The aim here is to identify, among 12 crystals that contain silicon, a crystal whose elastic constant C11 equals 392.13 GPa within 10.00 GPa. Candidates are calculated one after another with SevenNet-0 in SevenNet 0.13.0.

Earlier calculations provide the volume per atom for every candidate, as given in the following table.

| candidate | structure | volume per atom (Å³) |
|---|---|---|
| TiTaSiC | R3m | 13.421 |
| MgZnSi2O6 | R3 | 9.192 |
| Co2ReSi | Heusler | 11.736 |
| Ni3Si5Bi | P3m1 | 15.460 |
| NiPdSi | P3m1 | 13.363 |
| Co2PtSi6 | P-3m1 | 13.982 |
| CoCuW8Si2 | P422 | 14.487 |
| MoSiC2 | P-4m2 | 11.608 |
| LiIr2Si | Heusler | 12.322 |
| Sr3LaSi8 | R32 | 23.242 |
| FeNi3Si2 | P-3m1 | 10.846 |
| Si5Ge2Pb | R3m | 23.584 |

Previous results for crystals that contain silicon indicate that the elastic constant C11 is mostly lower where the volume per atom is larger. This relation informs the selection.

Co2PtSi6 is calculated first and gives 192.24 GPa.

The result lies below the target. A candidate with a smaller volume per atom is therefore selected, namely MgZnSi2O6, at 9.192 Å³, and its calculation yields 396.07 GPa.

With this value, the crystal meets the target of 392.13 GPa and the search is complete after two runs.